We wanted to find the strain along [111] under uniaxial stress at which Ba2YNbO6 (Fm-3m) had a volume per atom of 15.43 Å³, give or take 0.01 Å³. For that we ran MACE-MPA-0+D3(BJ) in MACE. Only the settings -0.5, 0, +0.5 and +1 % are admissible for the calculations.

We opened with a run at 0 %. It returned 15.40 Å³. At this point the value was too low. We knew that stretching a crystal usually gives it more volume, so we moved to +1 %, which gave 15.46 Å³. The linear estimate from the last two runs put the target at about +0.50 %, so we went to +0.5 %, the nearest available setting. That gave 15.43 Å³. That landed within the tolerance, which ended the search.

The runs we described are gathered here in the order in which we carried them out.

| strain (%) | volume per atom (Å³) |
|---|---|
| 0 | 15.40 |
| 1 | 15.46 |
| 0.5 | 15.43 |